### The in-plane stress of La2AlRuO6 (I4/m) as a function of biaxial strain in the (001) plane

Using PBEsol in VASP, we search for the biaxial strain in the (001) plane that gives La2AlRuO6 (I4/m) an in-plane stress of 1.85 GPa, within a tolerance of 0.30 GPa. Calculations can be done at -1, -0.5, +0.5 and +1 % and at no other settings.

The first run, at −1 %, gives −3.58 GPa. So far the result is too low. We know that more stretching needs more tensile stress. That points us to +0.5 %, and this run gives 1.65 GPa. This lands close enough to 1.85 GPa, and we stop.